Selecting a crystal by density among crystals that contain carbon

The aim is to find, among 13 crystals that contain carbon, one with a density of 3.2 g/cm³, within 0.4 g/cm³. Candidates are calculated one at a time with PBEsol in VASP 6.6.1.

Known values of mean atomic mass for all candidates are as follows.

| candidate | mean atomic mass (u) |
|---|---|
| Ta2W3C2N3 (P3m1) | 97.95 |
| B4C3 (R-3m) | 11.32 |
| V2C (CdI2 type) | 37.96 |
| HfNb2CN2 (Imm2) | 67.39 |
| Hf5VC4 (P-3m1) | 99.14 |
| Hf3Ga2PC4 (R3m) | 75.39 |
| NbSi2Ge2C (Imm2) | 51.06 |
| Hf2CN (Imma) | 95.75 |
| Ti2GaC (R-3m) | 44.37 |
| TaVCN (P-6m2) | 64.48 |
| CaAsCN (R3m) | 35.25 |
| Ti2Mo2CN3 (Imm2) | 42.71 |
| Zr4CN3 (Cmmm) | 52.37 |

Earlier results for crystals that contain carbon show that those with a higher mean atomic mass mostly have a higher density, and this guides the choice. For the first candidate, HfNb2CN2, the result is 10.2 g/cm³. B4C3 follows, as its mean atomic mass of 11.32 u is lower and the last result was too high. The result is 3.0 g/cm³. The search is complete, since this crystal's result is within the tolerance.